Which of the crystals of two elements reaches the wanted density

Among 9 crystals of two elements, which has a density of 5.6 g/cm³, within 0.3 g/cm³? To find out, we calculated the density of one candidate at a time with PBE in VASP 6.6.1.

The following table gives the known mean atomic mass of each candidate.

| candidate | mean atomic mass (u) |
|---|---|
| Rh3Mo4 (Pm-3m) | 98.93 |
| BeSe3 (Cu3Au type) | 61.48 |
| PbTe2 (R-3m) | 154.13 |
| PbTe (P-6m2) | 167.40 |
| MgH2 (Pm) | 8.77 |
| VN2 (I4/m) | 26.32 |
| Be4S (R-3m) | 13.62 |
| KIr3 (Cu3Au type) | 153.94 |
| Li7Sb (P-6m2) | 21.29 |

The choice is guided by earlier results for crystals of two elements: those with a higher mean atomic mass mostly also have a higher density.

For the first candidate, MgH2, the calculation yields a density of 1.2 g/cm³. Too low a value calls for a higher mean atomic mass. The next candidate is BeSe3, at 61.48 u, and it gives 5.4 g/cm³. That matches the target of 5.6 g/cm³, so this is the crystal sought, found after two runs.